**Crystals that contain antimony: screening for a target mean nearest-neighbour distance**

Target for this search: a mean nearest-neighbour distance of 3.063 Å, within 0.030 Å, among 14 crystals that contain antimony. The candidates are calculated one by one with PBEsol in VASP.

For all candidates, the mean atomic mass is available in advance. The values are as follows.

```
candidate        structure  mean atomic mass (u)
AlIn6Sb4P3             R3m                 92.56
Si3Sb4              P6_3/m                 81.61
Al4SbAs3             P-43m                 56.81
Al4SbAs3               R3m                 56.81
SrSiSb2               P3m1                 89.81
CaTaSbO6             F-43m                 48.75
Al2In5Sb2As5           R3m                 89.01
Pb2SbPO6              Pmm2                 66.31
Al4SbAs3             I-42m                 56.81
Al4Sb3As             I-42m                 68.52
In4Sb2AsP               Cm                101.09
InAg2Sb             P4/mmm                113.08
Al4Sb2PN               R3m                 49.55
LaNiSb        half-Heusler                106.45
```

Earlier results for crystals that contain antimony show that those with a higher mean atomic mass mostly have a larger mean nearest-neighbour distance. This trend guides the choice of candidates here.

1. Starting with Al4SbAs3 (P-43m), the result was 2.499 Å.
2. The result falls short of the target. The next candidate is therefore In4Sb2AsP, whose mean atomic mass is higher at 101.09 u. Its result was 2.646 Å.
3. Too low. Following the rule of thumb, InAg2Sb was chosen next for its higher mean atomic mass of 113.08 u, and it gave 3.061 Å.

This identifies the crystal in question, and no further candidates were examined.